Screening hafnium-doped crystals that contain oxygen for a target change in volume per atom

This search looked for a crystal among 14 hafnium-doped crystals that contain oxygen whose change in volume per atom was -5.44 % to within 0.30 %. Each candidate was calculated separately with PBEsol in the unnamed plane-wave code.

Earlier calculations had already given distance to the site's neighbours for every candidate. These values are listed below.

| candidate | crystal structure | defect | mean distance to neighbours (Å) |
|---|---|---|---|
| ScVO4 | I4_1/amd | Hf-doped, cell of 48 atoms | 1.93 |
| Na3VO4 | I-42m | Hf-doped, +2.4% biaxial strain in the (001) plane, cell of 32 atoms | 1.95 |
| Ca3InO | Pm-3m | Hf-doped, cell of 35 atoms | 2.11 |
| TiNbO4 | I-4m2 | Hf-doped, cell of 30 atoms | 2.07 |
| SrZrTeO6 | P312 | Hf-doped, cell of 54 atoms | 2.09 |
| LaN3O6 | R3m | Hf-doped, cell of 50 atoms | 2.29 |
| Sr2LaRuO6 | R-3 | Hf-doped, cell of 40 atoms | 2.10 |
| ScTaO4 | Pnc2 | Hf-doped, cell of 24 atoms | 2.08 |
| ZrSiO4 | I4_1/amd | Hf-doped, cell of 48 atoms | 2.19 |
| ZrTiO4 | P2/c | Hf-doped, cell of 36 atoms | 2.07 |
| LuTa2InO8 | P2 | Hf-doped, cell of 48 atoms | 2.10 |
| Ba3V2O8 | R-3m | Hf-doped, cell of 26 atoms | 1.93 |
| ZrO2 | I4_1/amd | Hf-doped, cell of 54 atoms | 2.08 |
| Ce2YO3 | P-3m1 | Hf-doped, cell of 24 atoms | 2.21 |

Earlier results for hafnium-doped crystals that contain oxygen showed that those with a larger distance to the site's neighbours mostly had a smaller change in volume per atom. This guided the choice of candidates.

The first candidate was Hf-doped LuTa2InO8, with a change in volume per atom of -0.24 %. Since the last result exceeded the target, Hf-doped LaN3O6 was tried next, as its distance to the site's neighbours of 2.29 Å was larger. It gave -5.54 %. The tolerance was met with this crystal, and the search ended.